To find which of 9 crystals of space group Amm2 has a maximum atomic spin moment of 1.0 μB within 0.1 μB, I calculated the maximum atomic spin moment for one candidate at a time with r2SCAN in the unnamed plane-wave code. The crystal structures were relaxed beforehand with PBE, not with the method used for these values. Previous calculations have already provided the density of states near the Fermi level of all candidates, as shown here:

```
candidate   DOS within 0.2 eV of the Fermi level (states/eV per atom)
Zr2VCoH6                                                         0.30
Mg2ZnCuO4                                                        0.45
TiAl2CoPt2                                                       0.51
GdScSi2                                                          0.51
Fe3CoNiPt                                                        0.87
VFeB2                                                            0.45
FeCo9                                                            0.90
Mn5FeSn2                                                         0.82
Fe4CoNi                                                          0.68
```

Among crystals of space group Amm2, a higher density of states near the Fermi level has mostly gone together with a larger maximum atomic spin moment in earlier results, and we can use that to pick candidates.

The first candidate is VFeB2, and its maximum atomic spin moment comes out at 2.0 μB.

That is too high, so the next candidate should have a lower density of states near the Fermi level: Zr2VCoH6, with 0.30 states/eV per atom. It gives 1.0 μB.

So this crystal is the one, found after two runs.